**Crystals that contain oxygen: search by transverse speed of sound**

Target: transverse speed of sound = 2.65 km/s ± 0.10 km/s. Candidates: 10 crystals that contain oxygen. Method: LDA in SIESTA, one candidate per run.

Values of mean atomic mass, already known for all candidates, are as follows.

```json
[
  {"candidate": "CsRb2TaO8", "structure": "I-42m", "mean atomic mass (u)": 51.07},
  {"candidate": "TiSnPb2O6", "structure": "Fm-3m", "mean atomic mass (u)": 67.70},
  {"candidate": "ZrO2", "structure": "I4_1/amd", "mean atomic mass (u)": 41.07},
  {"candidate": "Mg3ZnO4", "structure": "Pm-3m", "mean atomic mass (u)": 25.29},
  {"candidate": "BaPbO3", "structure": "Imma", "mean atomic mass (u)": 78.51},
  {"candidate": "ZnSnO3", "structure": "R32", "mean atomic mass (u)": 46.42},
  {"candidate": "Ba2TaPO6", "structure": "P4/mmm", "mean atomic mass (u)": 58.26},
  {"candidate": "Mg3CuO4", "structure": "Pm-3m", "mean atomic mass (u)": 25.06},
  {"candidate": "LiTaNbAgO6", "structure": "R3", "mean atomic mass (u)": 48.47},
  {"candidate": "MgBe3O4", "structure": "Pm", "mean atomic mass (u)": 14.42}
]
```

Earlier results for crystals that contain oxygen show that those with a higher mean atomic mass mostly have a lower transverse speed of sound. This guides the choice of the next candidate.

Calculation begins with BaPbO3, which gives 2.00 km/s. The value is below the target, which calls for a lower mean atomic mass. TiSnPb2O6, at 67.70 u, gives 2.73 km/s. This crystal is the one sought, and the search ends after two runs.